The question is at which biaxial strain in the (001) plane the volume per atom of YSc2InN4 (P4/mmm) reaches 12.463 Å³, within 0.030 Å³. Calculations with LDA in VASP 6.6.1 answer it. No settings other than -1, 0, +1 and +2 % were accessible to the calculations.

A first calculation at 0 % gives 12.126 Å³. The result is too low, and because stretching a crystal usually gives it more volume, the search moves to +2 %, where the value is 12.472 Å³. This falls within the tolerance, which concludes the search. By interpolation between the runs, the setting for exactly 12.463 Å³ is about +1.95 %.